## ZnSiN2 (R3m): setting the density by changing the biaxial strain in the (0001) plane

This search looks for the biaxial strain in the (0001) plane at which the density of ZnSiN2 (R3m) comes to 5.07 g/cm³, within 0.02 g/cm³. Each run uses revPBE+D3(BJ) in SIESTA. Only the values -4.5, -3, -1.5 and 0 % can be sampled in the calculations.

At 0 %, the first run gives 4.84 g/cm³.

The last value was too low. It is known that stretching a crystal usually lowers its density. This points to -3 % as the next setting. The run gave 5.07 g/cm³. This value is close enough to the target. The search is complete after two runs.